Matching a target change in volume per atom within a set of phosphorus-doped crystals

Search among 13 phosphorus-doped crystals for a change in volume per atom of 2.079 %, within 0.200 %. Method: MACE-MPA-0 in MACE 0.3.16, one candidate per run. Distance to the site's neighbours from earlier calculations, by candidate:

| candidate | crystal structure | defect | mean distance to neighbours (Å) |
|---|---|---|---|
| TiSiC2 | P3m1 | P-doped, cell of 36 atoms | 2.29 |
| MgSe | zinc blende | P-doped, cell of 32 atoms | 2.46 |
| AlGaBi2 | Cm | P-doped, cell of 24 atoms | 2.44 |
| CdHgS2 | Pna2_1 | P-doped, cell of 32 atoms | 2.48 |
| Si4SnC5 | Cm | P-doped, cell of 30 atoms | 2.18 |
| AlAgO2 | R-3m | P-doped, cell of 52 atoms | 2.34 |
| Si2SnC3 | Cm | P-doped, cell of 24 atoms | 1.90 |
| Si13Ge3 | Cm | P-doped, cell of 32 atoms | 2.37 |
| SiGe | zinc blende | P-doped, cell of 32 atoms | 2.41 |
| RhB | NiAs type | P-doped, cell of 32 atoms | 2.27 |
| Ti2GaAs3 | P-6m2 | P-doped, cell of 24 atoms | 2.55 |
| MgTe | wurtzite | P-doped, cell of 36 atoms | 2.47 |
| SiGeSn2O8 | Immm | P-doped, cell of 24 atoms | 2.32 |

For phosphorus-doped crystals, earlier results indicate that changes in volume per atom mostly fall as distances to the site's neighbours rise. Candidates are chosen accordingly.

1. The first candidate is P-doped MgTe, with a change in volume per atom of −1.034 %.
2. The value is too low. P-doped SiGeSn2O8, with a smaller distance to the site's neighbours of 2.32 Å, comes next and gives 11.427 %.
3. Linear estimate: target at distance to the site's neighbours ≈ 2.43 Å. The closest remaining candidate, P-doped AlGaBi2 at 2.44 Å, gives −3.847 %.
4. Below target. P-doped AlAgO2, whose distance to the site's neighbours is smaller at 2.34 Å, gives 2.006 %.

This crystal is the one sought. Search complete.